Task: determine the pressure for which the change in volume per atom of AlInAs2 (P-4m2) equals -9.675 % to within 0.300 %, using LAK calculations in VASP 6.6.1. Calculations can only be run at the following settings: 2, 4, 6 and 8 GPa.

Starting at 4 GPa, the calculation gives -5.428 %.
This is too high, and one run does not show which way to go, so a second run is made at 8 GPa. It gives -9.650 %.
That lies within the tolerance, and the search is complete after two runs.